**PtSn2SeS5 (Cm): biaxial strain in the (100) plane required for a target band gap**

For PtSn2SeS5 (Cm), the aim is a band gap of 0.827 eV, within 0.010 eV, by adjusting the biaxial strain in the (100) plane. Each run is calculated with PBE in CP2K. Before these calculations, the structures were relaxed with PBE+D3(BJ). Calculations are available only at 0, +1, +2 and +3 %.

At 0 %, the first run yields 0.800 eV.

The value from the first run, made at an extreme setting, lies below the target. With the search thus confined to one side, +1 % follows and gives 0.848 eV.

Neither 0 % nor +1 %, adjacent among the available settings, gives a result within the tolerance, although the target of 0.827 eV lies between them. The better of the two is +1 %, with 0.848 eV. A straight line through both results meets the target at roughly +0.6 %.